Finding a wanted ionisation energy among films that contain sulfur

The task is to identify, from 11 films that contain sulfur, a crystal whose ionisation energy equals 3.193 eV within 0.070 eV. I proceed candidate by candidate, calculating the ionisation energy with PBEsol in Quantum ESPRESSO 7.5. The table below gives the band gap for each candidate, as obtained in earlier calculations.

| candidate | crystal structure | film | band gap (eV) |
|---|---|---|---|
| Y4SeC2S(11-20) | – | 7 Å, S at the surface | 0.752 |
| Li2S(110) | antifluorite | 4.0 Å | 3.442 |
| Ge4TeSeS2(010) | Cm | 4.0 Å | 0.953 |
| ZnCdHgS3(11-20) | P3m1 | 8.0 Å | 1.420 |
| Zn5TeSeS3(010) | Imm2 | 7.9 Å | 1.495 |
| Pb4TeSe2S(100) | C2/m | 14.2 Å | 0.999 |
| KCSN(010) | Pbcm | 16.4 Å | 4.024 |
| AlPS4(100) | I-4 | 11.1 Å | 1.880 |
| Ge2SnSe2S(11-20) | P3m1 | 4.0 Å | 1.075 |
| MgZn3S4(100) | Pmn2_1 | 7.7 Å | 2.814 |
| ScInSO(11-20) | – | 7 Å, O at the surface | 1.340 |

In earlier results for films that contain sulfur, the band gap and the ionisation energy have mostly risen together, a larger band gap going with a higher ionisation energy. I follow this trend in picking the next candidate. A first calculation, for Li2S(110), gives 5.236 eV. Since the value exceeds the target, the next candidate should have a smaller band gap. I chose Ge4TeSeS2(010) (0.953 eV) and obtained 4.930 eV. This is too high, so I turned to a crystal with a smaller band gap: Y4SeC2S(11-20), whose band gap is 0.752 eV. It gives 3.220 eV. The search is over: this is the crystal that meets the target of 3.193 eV.